The target for Ga3PN2 (P6_3mc) is a volume per atom of 13.709 Å³, within 0.030 Å³. The setting to find is the pressure, and PBEsol calculations in Quantum ESPRESSO 7.5 are used for it. Calculations can be done at 0, 1.5, 3 and 6 GPa and at no other setting.

A first run at 0 GPa comes out at 13.998 Å³.

The value so far is too high. Since pressure lowers the volume per atom, the next setting to try is 3 GPa. It gives 13.695 Å³. This meets the target, and we stop.